Crystals that contain molybdenum screened for a target effective electron mass

The task is to find, among 11 crystals that contain molybdenum, a crystal with an effective electron mass of 0.86 mₑ, within 0.02 mₑ. Candidates are calculated one after another with r2SCAN+D3(BJ) in the unnamed plane-wave code. The following table gives the band gap of the candidates, as obtained in earlier calculations.

```
candidate  structure  band gap (eV)
Sr2CaMoO6       I4/m           2.71
WMoSe2S2       P-6m2           0.56
MoTeSe           R3m           0.82
Ba3MoO6         C2/m           2.36
MoTeSe         P-6m2           0.54
NbReMoS6          Cm           0.57
W3MoS8         P-6m2           0.93
WMoTe2Se2      P-6m2           0.39
Mo3TeSeS4         Cm           0.93
CdMoTeO6     P-42_1m           3.50
Mo2TeS3       Pmn2_1           0.78
```

In earlier results for crystals that contain molybdenum, the band gap and the effective electron mass mostly rise together: a larger band gap goes with a larger effective electron mass. This is used to select the next candidate.

The first candidate is Mo2TeS3, and its effective electron mass comes out as 0.58 mₑ. This is too low, so a crystal with a larger band gap is chosen next: Ba3MoO6, with a band gap of 2.36 eV. It gives 0.87 mₑ. Since this is within the tolerance, this crystal is the one that was looked for.